This section records a search among 10 crystals of space group C2 for one with a formation energy of -0.36 eV/atom, within 0.07 eV/atom. Each candidate was calculated in turn with MACE-MPA-0+D3(BJ) in MACE 0.3.16. For each candidate, the volume per atom is already known from earlier calculations. I collect these values in the following table.

| candidate | volume per atom (Å³) |
|---|---|
| AgSbP2Se6 | 25.181 |
| NaCuH2O2 | 11.324 |
| Zr2HfTiS4O4 | 17.108 |
| CsCuH2O2 | 18.192 |
| Li3Al2GaS6 | 19.099 |
| ZnCdP2O7 | 11.672 |
| YScN2 | 12.915 |
| RbCuH2O2 | 15.967 |
| Zn2GeP2Cl2 | 22.968 |
| KCuH2O2 | 14.273 |

I relied on a trend seen in earlier results for crystals of space group C2: where the volume per atom is larger, the formation energy is mostly higher as well. The first candidate is KCuH2O2, and its formation energy comes out as -1.09 eV/atom. Too low, so I looked for a larger volume per atom and took Li3Al2GaS6 (19.099 Å³). The result is -1.09 eV/atom. The result lies below the target, so the next candidate was Zn2GeP2Cl2, with a larger volume per atom of 22.968 Å³. Its result is -0.33 eV/atom. So this is the crystal that the search was meant to find, reached after three runs.